The task was to identify, among 14 point defects in crystals that contain nitrogen, a crystal with a change in volume per atom of 1.89 % ± 0.20 %. I calculated candidates one by one using PBE in ABINIT. The table below gives the distance to the site's neighbours of each candidate, taken from earlier calculations.

```
candidate	crystal structure	defect	mean distance to neighbours (Å)
AlIn2N3	P-3m1	25% Sn	2.343
AlGa2PN2	Cm	25% Zn	2.158
Al2PN	R3m	25% Si	1.770
ScAl2GaN4	Pm	25% O, +1.6% biaxial strain in the (001) plane	2.010
Ga2PN	P3m1	25% Si	1.750
AlGa5PN5	P3m1	20% O	2.068
Ga3AlN4	Pm	12.5% C	1.981
Al2GaInN4	R3m	Sn-doped, cell of 32 atoms	2.106
Si3N4	P6_3/m	Ge-doped, cell of 28 atoms	1.833
ScAlGaN3	P3m1	Zr-doped, cell of 24 atoms	2.225
Sc2GaN3	C2/m	Hf-doped, cell of 24 atoms	2.214
AlGa2N3	P3m1	As-doped, cell of 36 atoms	2.313
Ga2InN3	P6_3mc	16.7% C	2.054
Sc2AlN3	P2/m	16.7% C	2.222
```

Earlier results for point defects in crystals that contain nitrogen link the two properties: a larger distance to the site's neighbours mostly means a larger change in volume per atom. I pick the candidate accordingly.

1. I started with Al2PN with 25% Si and obtained -3.30 %.
2. Since the value falls short of the target, I took Sc2AlN3 with 16.7% C, whose distance to the site's neighbours is larger at 2.222 Å. The result was 2.08 %.

That matches the target of 1.89 % within the tolerance, so this is the crystal I was after.